## Adjusting strain along [0001] under uniaxial stress to obtain a given volume per atom for Sc2Ge2Te5 (P-3m1)

The aim is to find, by calculation with rev-vdW-DF2 in VASP 6.6.1, the strain along [0001] under uniaxial stress for which the volume per atom of Sc2Ge2Te5 (P-3m1) equals 28.815 Å³ within 0.020 Å³. Calculations are available at -0.75, 0, +0.75 and +1.5 % and at no other settings.

The first run, at 0 %, gives 28.531 Å³. So far the result is too low. It is known that stretching a crystal usually gives it more volume, and this points the search toward +0.75 %. The value there is 28.671 Å³. Drawing a straight line through the two latest points, one expects the target at roughly +1.52 %. At +1.5 %, the nearest setting available, the calculation gives 28.812 Å³. That is close enough to the target of 28.815 Å³, so no further run is needed.

The complete sequence of runs, as carried out, is summarised in the following table.

| strain (%) | volume per atom (Å³) |
|---|---|
| 0 | 28.531 |
| 0.75 | 28.671 |
| 1.5 | 28.812 |